This search goes through 12 crystals of space group Imm2 one at a time, calculating the effective electron mass with PBE in CP2K, until one reaches 0.734 mₑ within 0.030 mₑ. The table below gives the band gap of every candidate, taken from earlier calculations.

| candidate | band gap (eV) |
|---|---|
| YAlGaN3 | 1.361 |
| AlGa2As2P | 1.003 |
| Si11Ge3 | 0.520 |
| SnSiO4 | 2.513 |
| Al4GaAs5 | 1.368 |
| LaYAl2O6 | 4.173 |
| ScTa2AlO8 | 2.687 |
| BaCaSn2O6 | 1.181 |
| Zn3Cd4S7 | 1.212 |
| YAl3InN5 | 1.376 |
| TiAl2PbO6 | 1.284 |
| AlGaInN3 | 1.037 |

The choice is steered by earlier results for crystals of space group Imm2, in which band gap and effective electron mass mostly rise together, a larger band gap going with a larger effective electron mass. First up is Zn3Cd4S7, which gives 0.136 mₑ. The value falls short, so we pick SnSiO4, with a larger band gap of 2.513 eV. Result: 0.762 mₑ. This crystal meets the target of 0.734 mₑ, so no further candidates need checking.